Which biaxial strain in the (11-20) plane brings the density of AuSbTe2 (R3m) to 8.69 g/cm³, within 0.02 g/cm³? PBE calculations in VASP are made at several settings to find out. The available settings are limited to -4.5, -3, -1.5 and 0 %.

The run at 0 % comes first and gives 8.56 g/cm³.

It is known that stretching a crystal usually lowers its density. The value so far being too low, -3 % was chosen next and gave 8.79 g/cm³.

A straight line through the last two runs reaches the target at about -1.7 %. The nearest available setting, -1.5 %, gives 8.68 g/cm³.

The value is close enough to the target, so no further run is needed. The search took three runs.